What we set out to find was the biaxial strain in the (001) plane that brought the in-plane stress of HfTiFe2H2 (Amm2) to −5.5 GPa within 0.5 GPa, using PBE calculations in the unnamed code. Only the settings -1.6, -0.8, +0.8 and +1.6 % are admissible for the calculations.

The first run, at +0.8 %, gave 2.3 GPa. Since more stretching needs more tensile stress, and our value was too high, we went to −0.8 % next. It came out at −2.5 GPa.

Joining the last two results with a straight line pointed to about −1.80 % for the target. The run at −1.6 %, the nearest available setting, gave −5.3 GPa. That was within the tolerance, so we stopped there.